# Looking through crystals of space group P1 for a wanted transverse speed of sound

Candidates: 14 crystals of space group P1. Wanted: a transverse speed of sound of 3.0 km/s, allowing 0.1 km/s. Each is calculated in turn with MACE-MPA-0 in MACE 0.3.16.

The table gives the mean atomic mass of every candidate, already known before the search.

| candidate | mean atomic mass (u) |
|---|---|
| ScAl4Ga2InO12 | 30 |
| Al3Pd2Pt2Ge | 95 |
| Ta4Nb2C2N | 105 |
| ZnAl6In3 | 57 |
| Rb8SiGeO8 | 51 |
| Si3GeP4SeO | 38 |
| ScAlB2N4 | 19 |
| Si3CO8 | 19 |
| BPS3O | 26 |
| CoCu2Ag2Rh3 | 89 |
| ZnCd2Hg3Te6 | 138 |
| NiPd5Sn8 | 110 |
| Na8TeSeO10 | 28 |
| MgZnCd2O4 | 47 |

Within crystals of space group P1, earlier results suggest that a higher mean atomic mass mostly means a lower transverse speed of sound. Candidates picked with that in mind.

Began with Rb8SiGeO8 and got 1.3 km/s.

Going to a lower mean atomic mass because the value is too low: ScAlB2N4, mean atomic mass 19 u, result 4.2 km/s.

The last two results, joined by a straight line, meet the target at a mean atomic mass of about 32 u. Of the remaining crystals, ScAl4Ga2InO12 (30 u) is closest. It gives 4.1 km/s.

Going to a higher mean atomic mass because the value is too high: MgZnCd2O4, mean atomic mass 47 u, result 2.3 km/s.

From a linear estimate the target should lie at a mean atomic mass of about 40 u. The nearest candidate still untried is Si3GeP4SeO, at 38 u, which gives 3.0 km/s.

Match found: this is the crystal that was looked for. Search closed.